At which share of Bi replaced by As does the lattice parameter c of Ca4Bi2O (I4/mmm) hit 15.797 Å, within 0.060 Å? We find out by running r2SCAN calculations in VASP. We can run the calculations at 0, 25, 50, 75 and 100 % and at no other settings.

We start at 50 % and get 16.098 Å. Since the result is too high and a single run gives no direction, we add a run at 0 %, which gives 16.524 Å.

The straight line through the two most recent runs hits the target around 85 %. At 75 %, the nearest available setting, we get 15.826 Å. The search ends here, since this is within the tolerance. Total: three runs.